# Finding a crystal with a given minimum optical phonon frequency among crystals of the WC type

The aim of this search is to find which of 8 crystals of the WC type has a minimum optical phonon frequency of 496.1 cm⁻¹, within 20.0 cm⁻¹. The minimum optical phonon frequency is calculated with PET-OMat-S in UPET 0.3.1 for one candidate at a time. Earlier calculations give the bulk modulus for each candidate, as shown in the following table.

```
candidate  bulk modulus (GPa)
CoAg                    124.8
ZrHf                     97.5
WC                      376.6
CoRh                    141.3
WP                      231.5
NbN                     315.6
VN                      347.5
TaN                     340.7
```

For crystals of the WC type, it is known from earlier results that the bulk modulus and the minimum optical phonon frequency mostly rise together: those with a higher bulk modulus tend to have a higher minimum optical phonon frequency. This served as a guide in choosing.

The first candidate is WC, and its minimum optical phonon frequency comes out as 565.9 cm⁻¹. With the result too high, TaN is chosen next for its lower bulk modulus of 340.7 GPa. It gives 501.4 cm⁻¹. Since this lies within the tolerance, the crystal in question is the one sought, and the search stops after two runs.